## Finding the biaxial strain in the (110) plane at which InP (zinc blende) reaches a given in-plane stress

The in-plane stress of InP (zinc blende) depends on the biaxial strain in the (110) plane. We seek the setting that gives 1.4 GPa, within 0.3 GPa, using calculations with LDA+SOC in the unnamed plane-wave code. The search is restricted to the settings at which runs can be performed, namely -2, -1, +1 and +2 %.

The calculation at −1 %, our starting point, gives −1.4 GPa. We know from physics that more stretching needs more tensile stress. With the present value too low, the appropriate next setting is +2 %, and the calculation there gives 2.7 GPa.

A linear estimate from the last two results places the target near +1.0 %. We therefore run at +1 %, the nearest setting available, and obtain 1.4 GPa. This lies within the tolerance of the target, and the search ends here after three runs.